Looking through films that contain titanium for the right density of states near the Fermi level

This search goes through 11 films that contain titanium looking for a density of states near the Fermi level of 0.730 states/eV per atom, within 0.020 states/eV per atom. We run PBEsol in VASP 6.6.1 on one candidate at a time. We already have the mean nearest-neighbour distance for all candidates from earlier work, as follows.

```
candidate      crystal structure                     film  mean nearest-neighbour distance (Å)
Ti2HgSn(110)                Pmmm                    4.8 Å                               2.6965
TiAlNi2(110)             Heusler                    8.2 Å                               2.4442
HfTiN(010)                  Cmmm                   11.2 Å                               2.1127
Ti2MoSi6(001)               C222                   13.0 Å                               2.5397
TiAl3(100)                I4/mmm                    9.5 Å                               2.7019
Ti3SeO5(100)                   –  14 Å, Se at the surface                               1.9749
ZrTiCN(110)               P4/mmm                    9.0 Å                               2.1373
TiIrSi2(100)              P2_1/m                    9.2 Å                               2.4264
TiAl(100)                 P4/nmm                    7.0 Å                               2.6990
TiNbO4(100)                I-4m2                    3.9 Å                               1.8691
Ti3WC4(11-20)               R-3m                    7.6 Å                               2.0631
```

Previous calculations on films that contain titanium show a pattern: where the mean nearest-neighbour distance is larger, the density of states near the Fermi level is mostly higher as well. This steers our choice.

1. We began with TiIrSi2(100), whose density of states near the Fermi level comes out at 0.657 states/eV per atom.
2. To bring the value up to the target, we chose a crystal with a larger mean nearest-neighbour distance, namely TiAlNi2(110) at 2.4442 Å. The result is 0.720 states/eV per atom.

This is the one we were looking for, found after two runs.